We want to find the pressure at which MnS (NiAs type) has a maximum atomic spin moment of 2.27 μB, give or take 0.07 μB. To get there, we run PBE in the unnamed plane-wave code. Keep in mind that the choices are 0, 5, 10, 15 and 20 GPa. We can't do a run at any other setting.

Starting at 0 GPa, we get 3.86 μB. Too high on the first try, and that was at the end of the range, so there is nothing further in that direction. We go to 5 GPa, which comes out at 3.40 μB.

A straight line through the last two runs hits the target at about 17.3 GPa. The nearest setting we can use is 15 GPa, which gives 2.29 μB. We can stop here. At 15 GPa the value is 2.29 μB, which meets the target of 2.27 μB, after three runs.

For reference, this is the full list of runs, kept in the order we ran them.

| pressure (GPa) | max. spin moment of an atom (μB) |
|---|---|
| 0 | 3.86 |
| 5 | 3.40 |
| 15 | 2.29 |